This part of the report searches for the biaxial strain in the (001) plane that gives NiSi (Pnma) a maximum zone-centre phonon frequency without LO shift of 381.9 cm⁻¹, within 2.0 cm⁻¹, based on calculations with PBE in the unnamed code. Only the settings 0, +1, +2 and +3 % were available for the runs.

At 0 %, the first calculation gives 396.5 cm⁻¹.

Run one used an end setting and came out too high. That leaves settings on one side only. Next is +1 %, which gives 387.0 cm⁻¹.

The last two runs give a straight line that meets the target at roughly +1.5 %, and the run at the closest available setting, +2 %, gives 378.1 cm⁻¹.

Neither +1 % nor +2 % meets the tolerance, although the target of 381.9 cm⁻¹ lies between their results and the two settings are neighbours. The closest result is 378.1 cm⁻¹, from +2 %. Drawing a straight line between both results gives about +1.6 % for the target.

All the runs discussed so far are summarised below in the sequence in which they were performed.

| strain (%) | max. phonon at Γ, no LO shift (cm⁻¹) |
|---|---|
| 0 | 396.5 |
| 1 | 387.0 |
| 2 | 378.1 |